The formation energy of Si3Sn3N8 (Pm) depends on the share of Sn replaced by Ge. Target: -0.452 eV/atom, tolerance 0.010 eV/atom. Each run is a PBEsol calculation in GPAW 26.7.0. The calculations cover 0, 33.3, 66.7 and 100 %. No other settings are available.

The first run is at 100 %. It gives -0.644 eV/atom. Run one was made at an extreme setting and came out too low. That leaves settings on one side only. 33.3 % is next, with a result of -0.447 eV/atom. This is within the tolerance. The search ends after two runs.